Calculations with MS2 in GPAW 26.7.0, one candidate at a time, are used to find which of 9 crystals of two elements has an elastic constant C44 of 183 GPa, within 6 GPa.

For each candidate, the formation energy is available from earlier calculations, as listed here.

```
candidate    structure  formation energy (eV/atom)
NbMo         CsCl type                       -0.13
InP        zinc blende                       -0.25
GaAs       zinc blende                       -0.34
AlSb       zinc blende                       -0.24
InAs       zinc blende                       -0.24
TaC          rock salt                       -0.59
BP            wurtzite                       -0.52
PbSe         rock salt                       -0.51
NbC          rock salt                       -0.60
```

Since earlier results for crystals of two elements show the elastic constant C44 mostly falling as the formation energy rises, we choose candidates with this in mind.

1. A calculation for PbSe comes first and yields 17 GPa.
2. The value falls short, which points to a crystal with a lower formation energy. For NbC (formation energy -0.60 eV/atom) the calculation yields 178 GPa.

That matches the target of 183 GPa, and the search is complete.